Using PBEsol in SIESTA 5.4.2, we calculate the band gap of 10 crystals that contain indium one after the other until one of them comes within 0.1 eV of 3.1 eV. Structural relaxation was done beforehand with HSE06.

The mean atomic mass is known beforehand for all candidates and is given in the following table.

```
candidate      structure  mean atomic mass (u)
InAg2BS4             I-4                    59
GaInCu2S4          I-42m                    55
AgInTe2            I-42d                   119
InAgSeS              R3m                    83
Sc2In2P3F3            C2                    47
InCuO2              R-3m                    53
Na2InH4ClO4       P4/nmm                    22
Na4InBH8Cl2O8      P-4m2                    18
ScInS2          P6_3/mmc                    56
NbInO4              P2/c                    45
```

In crystals that contain indium, as earlier results show, the band gap mostly decreases as the mean atomic mass becomes higher. This served as our guide in the search. Our first candidate, InAg2BS4, gives a band gap of 1.1 eV. The last result falls short, so we go to Na4InBH8Cl2O8, where the mean atomic mass is lower (18 u). The calculation gives 3.5 eV. A linear estimate from the last two results gives a mean atomic mass of about 25 u. The closest remaining candidate is Na2InH4ClO4, at 22 u. It gives 3.4 eV. To bring the value down, we take NbInO4, which has a higher mean atomic mass (45 u). This gives 3.2 eV. This is the crystal we were looking for, so the search ends here.